### Finding the pressure that gives LaLuAl2O6 (P4/mmm) the wanted mean nearest-neighbour distance

So here's the problem: for LaLuAl2O6 (P4/mmm), what pressure gives a mean nearest-neighbour distance of 1.9783 Å, to within 0.0020 Å? We'll work it out with PET-OMAD-S calculations in UPET. We can only run the calculation at a fixed set of settings, namely 0, 2.5, 5, 7.5 and 10 GPa.

At 0 GPa, the first calculation comes out at 2.0098 Å. The value so far is too high. We know that pressure usually brings the atoms closer together, so the next setting should lie on the side that corrects this. That points to 5 GPa, which gives 1.9929 Å. A linear estimate from the last two points puts the target near 9.3 GPa. So we go to 10 GPa, the closest available setting, and get 1.9784 Å. This is close enough to the target of 1.9783 Å, and we can stop.